At which biaxial strain in the (001) plane does the strain normal to the plane of Ti4Al4NiCu3 (Pm) come to 0.96 %, within 0.09 %? Calculations with PBE in VASP 6.6.1 answer this. No values are stored for settings other than -1.5, -0.75, +0.75 and +1.5 %.

A first calculation at −0.75 % yields 0.47 %.

The value so far is too low. Since a crystal that is stretched in a plane usually gets thinner across it, the next run uses −1.5 %, which gives 0.97 %.

With the target of 0.96 % met within the tolerance, the search ends.

The value of 0.96 % itself would fall at about −1.485 %, by interpolation between the runs.